### Searching over pressure for a target lattice parameter c in ScAl2InN4 (P3m1)

Our question: at what pressure does the lattice parameter c of ScAl2InN4 (P3m1) reach 10.65 Å, within 0.01 Å? We answer it with PET-OMat-S calculations in UPET 0.3.1. The answer must come from the settings we can actually run. Those are 0, 3, 6 and 9 GPa, and only those.

We start at 9 GPa. The result is 10.55 Å. We are too low at the moment. Recall that pressure usually shortens the lattice parameters. This points us to 6 GPa, which gives 10.61 Å. Fit a straight line to the last two points. The target falls at roughly 4.0 GPa. So we run at 3 GPa, the nearest setting. We get 10.67 Å. So the available settings are not fine enough. The target of 10.65 Å falls between the results for 3 GPa and 6 GPa, two neighbours, and both miss. The closer result is for 3 GPa: 10.67 Å. A linear estimate places the target at about 4.0 GPa.

Below, each run appears once, in the order in which it was made.

| pressure (GPa) | c (Å) |
|---|---|
| 9 | 10.55 |
| 6 | 10.61 |
| 3 | 10.67 |